# Screening crystals that contain chromium for a chosen mean nearest-neighbour distance

Which of 13 crystals that contain chromium has a mean nearest-neighbour distance of 2.1813 Å, within 0.0300 Å? The search answers this by calculating one candidate at a time with rVV10 in VASP 6.6.1. Each candidate appears below with its known mean atomic mass.

\begin{tabular}{lr}
\hline
candidate & mean atomic mass (u) \\
\hline
TiCrI6 (R3) & 107.66 \\
CrMoO6 (Pm) & 30.49 \\
CrB2 (P6/mmm) & 24.54 \\
MnCrAl2Cl4O4 (Fmm2) & 30.56 \\
CrGaS2Br2 (Pmm2) & 57.61 \\
CrCl3 (P3\_212) & 39.59 \\
CrBr2 (C2/m) & 70.60 \\
CrAlCl2O2 (Pmm2) & 30.31 \\
CrTe2 (CdI2 type) & 102.40 \\
VCrP2 (Imm2) & 41.22 \\
CrPS4 (C2/m) & 35.20 \\
CrI3 (R-3) & 108.17 \\
CrSBr (Pmmn) & 54.65 \\
\hline
\end{tabular}

For crystals that contain chromium, earlier results link mean atomic mass and mean nearest-neighbour distance. A higher value of one mostly comes with a higher value of the other. The choice of candidates follows this.

1. The first run is for CrI3. It gives 2.7572 Å.
2. This is above the target. The next crystal is CrGaS2Br2, whose mean atomic mass of 57.61 u is lower. It gives 2.4828 Å.
3. Too high a value calls for a lower mean atomic mass. The next candidate is CrAlCl2O2, at 30.31 u. The result is 2.0791 Å.
4. A straight line through the last two results puts the target at a mean atomic mass of about 37.22 u. Among the remaining candidates, CrPS4 comes nearest, at 35.20 u. It gives 2.1276 Å.
5. Too low a value calls for a higher mean atomic mass. The next candidate is CrCl3, at 39.59 u. The result is 2.3647 Å.

The search ends without a match. The results so far place the wanted mean atomic mass between 35.20 u and 39.59 u. None of the untried candidates has a mean atomic mass in that range. The closest result is that of CrPS4, at 2.1276 Å. The search used five runs in total.